# Searching among crystals that contain aluminium for a target effective electron mass

The task is to find which of 9 crystals that contain aluminium has an effective electron mass of 0.113 mₑ, within 0.020 mₑ. The effective electron mass is calculated one candidate at a time with r2SCAN in VASP 6.6.1. The crystal structures themselves had been relaxed beforehand with a different method, PBEsol.

Here is the band gap of each candidate, taken from earlier calculations:

| candidate | structure | band gap (eV) |
|---|---|---|
| AlGa2InSb4 | Pmm2 | 0.606 |
| AlGa4In2Sb7 | Imm2 | 0.436 |
| Y2Al4GaInN8 | C2/m | 1.342 |
| AlB4N5 | R3m | 3.249 |
| ScAlInN3 | P3m1 | 1.701 |
| Al2SiGeO7 | Cm | 4.408 |
| AlGa2InO6 | R3 | 3.364 |
| Al3GaSb3P | Cm | 0.802 |
| LuYAl2O6 | P4/mmm | 3.506 |

A helpful pattern from earlier work on crystals that contain aluminium is that those with a larger band gap mostly have a larger effective electron mass. We can use that to decide which candidate to try. For the first run I took AlGa2InO6, and the result is 0.274 mₑ. The result is above the target. I therefore moved to a crystal with a smaller band gap, namely ScAlInN3 (1.701 eV), which gives 0.279 mₑ. Against expectation, the result for ScAlInN3 is further from the target. The band gap is evidently not the whole story, so the search continues. With the result too high, AlGa4In2Sb7 is taken next, as its band gap of 0.436 eV is smaller. It gives 0.030 mₑ. Drawing a straight line through the last two points, the target should lie near a band gap of 0.858 eV. The closest remaining candidate is Al3GaSb3P at 0.802 eV, which gives 0.125 mₑ. This crystal is the answer, since its result is within the tolerance of the target.